At what pressure does the lattice parameter c of Ta2Nb3N5 (R-3m) come to 37.96 Å within 0.03 Å? I determined this with PBEsol calculations in CP2K. The available runs cover 0, 5, 10 and 20 GPa and nothing in between.

The run at 20 GPa comes out at 37.26 Å.

With the value too low, I used what is known from physics: pressure usually shortens the lattice parameters. That pointed me to 10 GPa, and the run gave 37.58 Å.

By a linear estimate from the last two runs, the target lies near -1.9 GPa. I run the closest available setting, 0 GPa, and get 37.94 Å.

That is close enough, so no further runs were needed.

For reference, here are all the runs from this entry, in the order they were made.

| pressure (GPa) | c (Å) |
|---|---|
| 20 | 37.26 |
| 10 | 37.58 |
| 0 | 37.94 |